**Tuning the minimum direct gap of MgHgO2 (P3m1) by thickness of a film with (11-20) faces**

At which thickness of a film with (11-20) faces does the minimum direct gap of MgHgO2 (P3m1) reach 1.588 eV, within 0.040 eV? We answer this with PBEsol calculations in Quantum ESPRESSO. Only the settings 5.1, 6.7, 8.4 and 10.1 Å are available, so the search is limited to these values.

Run one is at 8.4 Å. It gives 0.945 eV.

Too low so far. To learn which way to move, we add a run at 5.1 Å, which gives 1.693 eV.

The results at 5.1 Å and 8.4 Å enclose the target. Next comes 6.7 Å, between them, which gives 1.596 eV.

This meets the target of 1.588 eV within the tolerance. The search is complete.